Search among crystals that contain arsenic for a target transverse speed of sound

Among 13 crystals that contain arsenic, we looked for a transverse speed of sound of 2.82 km/s to within 0.06 km/s, calculating one candidate at a time with PBEsol in the unnamed code. The volume per atom of each candidate was already known from earlier calculations and is listed below.

| candidate | structure | volume per atom (Å³) |
|---|---|---|
| In5Sb2As3 | Imm2 | 30.63 |
| B3As2N | Cmc2_1 | 10.52 |
| AlInAs2 | R3m | 25.38 |
| Al3AsP2 | P-4m2 | 21.22 |
| Mo6As5P | P-62m | 15.52 |
| NiPt3As8 | R-3 | 17.28 |
| Al2In2SbAs3 | Pm | 26.75 |
| GaInAs2 | R3m | 25.42 |
| Si3As3N | P6_3/m | 20.13 |
| Ga5As2P3 | Imm2 | 21.08 |
| CaMg2As2 | P-3m1 | 22.89 |
| AlGaAsP | Pm | 21.48 |
| Al3Ga5As4P4 | Cm | 21.45 |

For crystals that contain arsenic, earlier results indicated that the transverse speed of sound is mostly lower where the volume per atom is larger. The choice was guided by this. For GaInAs2, the first candidate, the result was 2.43 km/s. Since the result was too low, we chose CaMg2As2, with a smaller volume per atom (22.89 Å³). Its result was 3.31 km/s. Following a straight line through the last two points, we aimed for a volume per atom of about 24.30 Å³. The nearest remaining crystal, AlInAs2 at 25.38 Å³, gave 2.59 km/s. No crystal was found. The rule used for the search, together with the results up to that point, placed the required volume per atom between 22.89 Å³ and 25.38 Å³. None of the remaining candidates had a value there. Of the crystals computed, AlInAs2 came closest, with 2.59 km/s.